At which share of Sb replaced by As does the volume per atom of Ga2In4Sb3P3 (Cm) reach 26.3 Å³, within 0.2 Å³? We answer this with PBEsol calculations in VASP 6.6.1. We can only run the calculation at 0, 33.3, 66.7 and 100 %. No other settings are available.

The first run, at 0 %, gives 27.7 Å³. We started at an extreme setting. The value there is too high. This leaves settings on one side only. Next comes 66.7 %, with a result of 25.8 Å³. Since the target falls between the results at 0 % and 66.7 %, we go to 33.3 %. There we obtain 26.7 Å³. The search ends without a match. The settings 33.3 % and 66.7 % are next to each other, and 26.3 Å³ lies between their results. Both miss the tolerance. 33.3 % comes closest, at 26.7 Å³. Linear interpolation between the two gives about 48 %.